The aim is to find the strain along [0001] under uniaxial stress that gives NbN (NiAs type) a density of 8.143 g/cm³, to within 0.010 g/cm³. Runs with PET-MAD-S 1.6 in UPET 0.3.1 settle the question. Runs are available only at the following settings: 0, +0.8, +1.6 and +2.4 %.

At +2.4 %, the starting point, the result is 8.120 g/cm³. At this point the value is too low. We know that stretching a crystal usually lowers its density. Following that, the next choice is +0.8 %, and the result is 8.229 g/cm³. The target sits between what +0.8 % and +2.4 % give, so the run at +1.6 % comes next and yields 8.175 g/cm³. Between +1.6 % and +2.4 % there is no available setting, and neither of them comes within the tolerance of the target. The target, 8.143 g/cm³, still lies between their two results. The closer of the pair is +2.4 %, at 8.120 g/cm³, and a straight-line estimate places the target at about +2.07 %.

The table below lists all of these runs in the order in which they were made.

```
strain (%)	density (g/cm³)
2.4	8.120
0.8	8.229
1.6	8.175
```